The aim is to find the pressure at which the lattice parameter a of CF4 (C2/c) equals 8.300 Å to within 0.020 Å. Calculations were performed with HSE06+D3 in VASP 6.6.1. Within this data set, the setting takes the values 0, 1, 2 and 3 GPa only.

Starting at 0 GPa, the calculation gives 8.515 Å. It is known that pressure usually shortens the lattice parameters. As the value so far is too high, the next run used 1 GPa and yielded 8.295 Å. The deviation from the target of 8.300 Å is within the tolerance, and the search ends after two runs. The setting that would give exactly 8.300 Å, interpolated between the runs, is about 0.98 GPa.